# Finding the strain along [001] under uniaxial stress that gives Si6GeC5 (Cm) the wanted transverse strain

We look for the strain along [001] under uniaxial stress that gives Si6GeC5 (Cm) a transverse strain of 0.284 %, within 0.030 %. Each run is a PBEsol calculation in VASP. Only the settings -1.6, -0.8, +0.8 and +1.6 % can be used for the runs.

The first run is at +0.8 %. It gives -0.221 %. With -0.8 % we get 0.192 %. We chose this setting because the last value was too low and a crystal that is stretched in one direction usually shrinks across it.

Right direction, too small a step. We continue to -1.6 %. The result is 0.360 %. We stop here. The target of 0.284 % lies between the values from -1.6 % and -0.8 %, and no setting lies between them. Both values are outside the tolerance. -1.6 % comes closest with 0.360 %. Interpolation gives an estimate of about -1.24 %.